Objective: the biaxial strain in its plane at which HfTiSe2S2 (single layer) has an ionisation energy of 5.81 eV, to within 0.01 eV. Method: optB86b-vdW as implemented in VASP. Input structures were relaxed with r2SCAN in a separate step. Calculations are available only at the following settings: -0.8, 0, +0.8 and +1.6 %.

The search starts at 0 %, giving 5.73 eV. Too low. To determine the trend, a second run is made at +0.8 %, yielding 5.81 eV. This meets the target of 5.81 eV within tolerance, and the search stops.